# Tuning the band gap of Na4TlBrCl4 (R-3m) through the share of Cl replaced by F

The aim of this part of the work was to locate the share of Cl replaced by F for which the band gap of Na4TlBrCl4 (R-3m) equals 0.731 eV within a tolerance of 0.020 eV. The calculations were carried out with PBEsol in VASP 6.6.1. Since runs are possible only at 0, 12.5, 62.5, 87.5 and 100 %, the answer is restricted to these values.

The search started from 62.5 %, which gives a value of 1.486 eV. The result lies above the target. Because one run alone does not indicate the direction of change, we carried out a second calculation at 12.5 %, which yields 3.085 eV.

From a linear estimate through the previous two runs, the target should lie at about 86 %. The closest setting that can be used is 87.5 %, and it gives 0.726 eV. This value lies within the tolerance, so the search was complete after three runs.

The following table reports each of these runs in turn, following the order in which they were performed.

| share replaced (%) | band gap (eV) |
|---|---|
| 62.5 | 1.486 |
| 12.5 | 3.085 |
| 87.5 | 0.726 |